## Selecting among films that contain lithium by ionisation energy

Which of 11 films that contain lithium has an ionisation energy of 6.8 eV, within 0.1 eV? To answer this, the candidates are calculated one at a time with LAK in VASP 6.6.1. The structures used here come from an earlier relaxation with PBEsol. The table below lists the band gap of each candidate. These values come from earlier calculations.

```
candidate          crystal structure    film  band gap (eV)
Li4NF(001)                    I4_1/a   4.9 Å           0.82
LiI(110)                   rock salt   6.3 Å           3.68
Li4PCl(11-20)                   R-3m  10.5 Å           1.64
LiCoO2(11-20)                   R-3m   7.0 Å           0.38
LiInTe2(11-20)                  P3m1   9.0 Å           1.66
LiH(110)                   rock salt  14.1 Å           3.82
LiNbO3(001)                     C2/c  19.6 Å           3.02
LiCl(001)                  rock salt   7.7 Å           6.68
Li2ZrF6(10-10)                 P-31m   4.3 Å           7.55
LiAlO2(001)                 P4_12_12   6.3 Å           4.41
LiAg2BrCl2(11-20)               P3m1   7.7 Å           2.82
```

For films that contain lithium, a larger band gap mostly goes with a higher ionisation energy. The search uses this as a guide.

The first calculation is for LiNbO3(001). Its ionisation energy is 6.6 eV. This is too low. So the next candidate should have a larger band gap. It is LiI(110), with a band gap of 3.68 eV. It gives 5.7 eV. The result for LiI(110) goes the wrong way. The band gap is therefore not the only factor. The search continues. As the value was below the target, LiAlO2(001) was calculated next, having a larger band gap, 4.41 eV. It gave 6.7 eV. So this crystal meets the target of 6.8 eV. The search stops.